At what share of Ag replaced by Li is the longitudinal speed of sound of AgCl (rock salt) equal to 3.627 km/s, within 0.100 km/s? PBEsol calculations in VASP 6.6.1 give the answer. The available settings are 0, 25, 50, 75 and 100 %, and no others can be run.

The search starts at 100 %, with a result of 5.562 km/s. Starting at the extreme setting left a value that is too high. Every remaining setting lies on one side. The next run uses 75 % and gives 4.526 km/s. A linear estimate from the last two runs puts the target near 53 %. The closest setting, 50 %, gives 3.976 km/s. A straight line through the last two runs reaches the target at about 34 %. The nearest available setting is 25 %, which gives 3.626 km/s. This is within the tolerance of the target, so the search ends.